**Finding a crystal with a target volume per atom among crystals that contain cobalt**

Among 11 crystals that contain cobalt, we want one with a volume per atom of 10.844 Å³, give or take 0.200 Å³. The calculations use HISS in the unnamed plane-wave code and treat one candidate per run.

The table below lists the mean atomic mass of each candidate, which is already known.

```
candidate,structure,mean atomic mass (u)
ScCo,CsCl type,52
BaCo2O3,Cmmm,51
CoNi3,Cu3Au type,59
FeCoRuGe,F-43m,72
FeCo,CsCl type,57
CoSi,Pnma,44
Al2CoIr,Heusler,76
CoCuAgSn,Pmmm,87
Li3CoNi5Ge3,Imm2,49
CoN,zinc blende,36
CoNiPd4Sn2,Pmmm,98
```

Earlier results for crystals that contain cobalt show that those with a higher mean atomic mass mostly have a larger volume per atom. This guides which candidate to try next.

The search begins with Al2CoIr, whose volume per atom is 12.199 Å³. The result is above the target. We move to a crystal with a lower mean atomic mass, FeCo at 57 u, and obtain 11.810 Å³. That is too high, so the next candidate has a lower mean atomic mass: Li3CoNi5Ge3, with 49 u. It gives 10.771 Å³. Its result is within the tolerance, so the search stops here with this crystal as the answer.